I search 14 crystals of space group Imm2 that contain sulfur for a maximum zone-centre phonon frequency without LO shift of 249.5 cm⁻¹ ± 5.0 cm⁻¹, calculating one candidate after another with PET-OMat-S in UPET.

The table below lists the mean nearest-neighbour distance of every candidate, taken from earlier calculations.

```
candidate   mean nearest-neighbour distance (Å)
Cs2MnFeS4                                 2.509
MgHg2S3                                   2.511
MnZnCdS3                                  2.423
SnPb2TeS2                                 2.967
Hg3Pb2SeS4                                2.697
Cd5TeSe3S                                 2.680
Au2GeS3                                   2.350
Na2Bi2SeS3                                2.836
InBiTeS2                                  2.643
Mg3Pb2SeS4                                2.605
Cd5Se4S                                   2.642
In2GeTe2S2                                2.600
Hg5TeSe3S                                 2.707
Cd3Pb2SeS4                                2.678
```

Within crystals of space group Imm2 that contain sulfur, earlier results link a larger mean nearest-neighbour distance to a lower maximum zone-centre phonon frequency without LO shift in most cases. I let this steer the search. Starting with Na2Bi2SeS3, I obtain 217.2 cm⁻¹. That is too low, so I turn to a crystal with a smaller mean nearest-neighbour distance: Hg5TeSe3S, at 2.707 Å. It gives 206.8 cm⁻¹. Contrary to the rule of thumb, the result for Hg5TeSe3S drifted away from the target. The mean nearest-neighbour distance is not the only factor. Since the value falls short, I move to a smaller mean nearest-neighbour distance and choose In2GeTe2S2 (2.600 Å). The result is 266.2 cm⁻¹. A straight line through the last two results puts the target at a mean nearest-neighbour distance of about 2.630 Å. Of those left, Cd5Se4S comes nearest (2.642 Å), and it gives 252.8 cm⁻¹. The result is close enough to 249.5 cm⁻¹. I take this crystal as the answer.